The question is which share of Cu replaced by Pt gives LaCu5 (P6/mmm) a density of 11.343 g/cm³, within 0.400 g/cm³. Runs at several settings with PET-OMat-S in UPET answer it. For reference, the available settings are 0, 40, 60, 80 and 100 %, and no others.

The search starts at 100 %, with a result of 16.253 g/cm³. A value above the target at the outermost setting leaves settings on one side only. The next, 80 %, yields 14.837 g/cm³. A linear estimate from the last two runs puts the target near 31 %. The closest setting that can be used is 40 %, and it gives 11.609 g/cm³. This falls within the tolerance, so the search is complete.